### Finding the thickness of a film with (10-10) faces that gives ZnSe (wurtzite) a chosen minimum direct gap

At which thickness of a film with (10-10) faces does the minimum direct gap of ZnSe (wurtzite) reach 1.86 eV, within 0.03 eV? Calculations with PBEsol in Quantum ESPRESSO 7.5 answer this. For this question the available settings are 3.4, 6.9, 10.3 and 13.8 Å. No other values can be computed.

At 13.8 Å, the first run yields 1.60 eV. The first run used a setting at one end of the available range, and its result was too low. Only settings on one side of it remain, so the next run uses 10.3 Å, which gives 1.69 eV.

The result approached the target but fell short, so the search continues at 6.9 Å, which gives 1.85 eV. This is within the tolerance of the target, so the search ends after three runs.